**Finding the strain along [1-100] under uniaxial stress that gives SiC (R3m) a chosen band gap**

The question here is at which strain along [1-100] under uniaxial stress the band gap of SiC (R3m) reaches 1.806 eV, within 0.010 eV. I answered it with PBEsol calculations in VASP. We were limited to runs at 0, +1.2, +2.4 and +3.6 %.

The search begins at 0 %. Here the result is 1.899 eV. A value above the target at the end of the range leaves only one direction open. The run with +1.2 % comes next and gives 1.812 eV. The target of 1.806 eV is met within the tolerance. The search took two runs.